# Which of the crystals of space group Pm has the bulk modulus we need

We are looking among 14 crystals of space group Pm for one with a bulk modulus of 219 GPa, to within 7 GPa. Each candidate is calculated separately with PET-OMat-S in UPET.

The following table collects the volume per atom of the candidates from earlier calculations.

\begin{tabular}{lr}
\hline
candidate & volume per atom (Å³) \\
\hline
Zr2TiPdSi4 & 16.331 \\
TaNbN2 & 11.687 \\
VPd3Pt2Si3 & 14.653 \\
ZrNbNi2 & 15.708 \\
Zr4Nb2C3N3 & 12.082 \\
AlGaSbN & 18.656 \\
Ni3PdPt4Si8 & 14.140 \\
Nb3CoNi4Si4 & 13.075 \\
AlGa3In2P6 & 22.622 \\
Ni2Pd2Si3Sn & 14.901 \\
NiCu2PtSi4 & 13.770 \\
AlGa4In3Sb8 & 32.404 \\
Zr4As5P3 & 18.378 \\
HfTi3Si3Ge & 15.849 \\
\hline
\end{tabular}

For crystals of space group Pm, earlier results show a bulk modulus that is mostly lower where the volume per atom is larger. We let this guide which candidate to try.

1. The first candidate is NiCu2PtSi4. Its bulk modulus comes out as 133 GPa.
2. Since we fell short, we look for a smaller volume per atom. TaNbN2, at 11.687 Å³, gives 292 GPa.
3. The linear estimate says a volume per atom of about 12.643 Å³. We pick Nb3CoNi4Si4, whose volume per atom of 13.075 Å³ is the closest available, and obtain 195 GPa.
4. From the two latest results, a straight line gives a volume per atom of roughly 12.732 Å³. Among those left, Zr4Nb2C3N3 is nearest with 12.082 Å³, and its result is 245 GPa.

Closing this search with no result. The volume per atom we need lies between 12.082 Å³ and 13.075 Å³, judging from the results and from the rule we used to choose candidates. There is no candidate left untried in that range. Our best result was 195 GPa, obtained for Nb3CoNi4Si4.